## Identifying a crystal with a target band gap among crystals that contain germanium

The task was to identify which of 10 crystals that contain germanium has a band gap of 3.457 eV within 0.100 eV. The band gap was computed successively for individual candidates with MS2 in GPAW. Prior to these calculations, the geometries were relaxed with PBEsol. For all candidates, the mean atomic mass is known in advance, as listed below.

```json
[
  {"candidate": "Si6GeSn", "structure": "P3m1", "mean atomic mass (u)": 44.98},
  {"candidate": "Ga2SiGeO7", "structure": "Cm", "mean atomic mass (u)": 32.01},
  {"candidate": "SiGe5N8", "structure": "R-3m", "mean atomic mass (u)": 35.95},
  {"candidate": "In2SiGeO7", "structure": "Cm", "mean atomic mass (u)": 40.21},
  {"candidate": "SiGeO4", "structure": "I4_1md", "mean atomic mass (u)": 27.45},
  {"candidate": "Al2Ga2GeO8", "structure": "C2/m", "mean atomic mass (u)": 30.31},
  {"candidate": "SiGe7", "structure": "P3m1", "mean atomic mass (u)": 67.06},
  {"candidate": "Si3Ge3C2", "structure": "P3m1", "mean atomic mass (u)": 40.77},
  {"candidate": "GeSnO4", "structure": "I4_1md", "mean atomic mass (u)": 42.56},
  {"candidate": "Ti4Si3Ge", "structure": "Pmmm", "mean atomic mass (u)": 43.54}
]
```

Among crystals that contain germanium, a higher mean atomic mass has mostly been found together with a smaller band gap in earlier results, and the selection of candidates was guided accordingly.

1. We began with Ti4Si3Ge, for which the band gap is 0.000 eV.
2. Since the result is too low, SiGeO4, whose mean atomic mass is lower at 27.45 u, was calculated next, giving 3.452 eV.

As this value matches the target within the tolerance, the search ends with this crystal, after two runs in total.